Finding the biaxial strain in the (001) plane for a target mean nearest-neighbour distance in TiSi (Pnma)

The goal is the biaxial strain in the (001) plane at which TiSi (Pnma) has a mean nearest-neighbour distance of 2.484 Å, to within 0.001 Å. Runs use r2SCAN in VASP. Runs are restricted to 0, +1.2, +2.4 and +3.6 %, and no other settings can be requested.

We start at +2.4 % and obtain 2.492 Å. So far the result is too high. It is known that stretching a crystal usually moves its atoms apart, so 0 % is the next setting to try. It gives 2.477 Å.

A straight line through the two latest runs hits the target near +1.1 %, so the next run is at +1.2 %. It gives 2.484 Å. With this result inside the tolerance, the search is complete.